**Ti2O3 (R-3c): adjusting share of Ti replaced by Al to reach a prescribed mean nearest-neighbour distance**

Calculations with PBE, performed in SIESTA 5.4.2, are used to determine the share of Ti replaced by Al at which the mean nearest-neighbour distance of Ti2O3 (R-3c) equals 1.9013 Å to within 0.0070 Å. Within this study, a crystal can be evaluated at 0, 50, 75 and 100 % only.

Starting at 100 %, one obtains 1.8770 Å. The first run lay at the limit of the available settings, and its value is too low. Of the settings left, 50 % is taken next. The result is 1.9182 Å. A straight line through the last two results reaches the target at about 71 %. The nearest available setting, 75 %, gives 1.8977 Å. This agrees with the target of 1.9013 Å within the tolerance, and the search ends after three runs.